Searching films that contain germanium for a crystal with a given band gap

Which of 10 films that contain germanium has a band gap of 1.52 eV, within 0.10 eV? We calculate the band gap one candidate at a time with r2SCAN in the unnamed plane-wave code. The candidates and their mean nearest-neighbour distances, known from earlier calculations, appear in the table.

```
candidate         crystal structure                    film  mean nearest-neighbour distance (Å)
Cd2Ge2BiAs3(110)                  –  8 Å, Bi at the surface                                 2.50
MgGeN2(11-20)                  P3m1                   6.4 Å                                 1.84
NiPdSiGe(010)                Pmn2_1                  10.9 Å                                 2.38
Ag2GeTeS2(100)                 Imm2                   8.3 Å                                 2.35
Ti3CoPd2Ge3(010)               Amm2                  11.5 Å                                 2.49
LuNi2Ge2(100)                I4/mmm                   6.0 Å                                 2.41
ZnGeO3(11-20)                   R-3                   5.0 Å                                 1.85
Th2SiGe(010)                 Pmc2_1                  17.6 Å                                 2.89
HfGeO4(001)                  I4_1/a                   5.3 Å                                 1.83
TiPtGe(110)            half-Heusler                   8.4 Å                                 2.51
```

The search relies on earlier results for films that contain germanium, in which a larger mean nearest-neighbour distance mostly comes with a smaller band gap.

1. The search begins with Ag2GeTeS2(100). Its band gap is 1.31 eV.
2. Too low. We therefore turn to MgGeN2(11-20), whose mean nearest-neighbour distance is smaller at 1.84 Å, and obtain 1.46 eV.

The result identifies this crystal as the one sought, which completes the search.